Finding the biaxial strain in the (001) plane that gives SrAg2Si2 (I4/mmm) a chosen strain normal to the plane

We want the biaxial strain in the (001) plane at which SrAg2Si2 (I4/mmm) has a strain normal to the plane of -1.496 %. A deviation of up to 0.200 % is acceptable. The calculations use PET-OMAD-S in UPET. Only the settings -2, -1, +1 and +2 % are open to us.

The starting point is -2 %. There the value is 1.795 %. So far the value is too high. We know that a crystal that is stretched in a plane usually gets thinner across it. The search therefore moves to +1 %. The result is -0.855 %.

A linear estimate from the last two runs points to about +1.7 %. The closest setting we can use is +2 %. The result there is -1.554 %. The target was -1.496 %. This result lies within the tolerance, so we stop after three runs.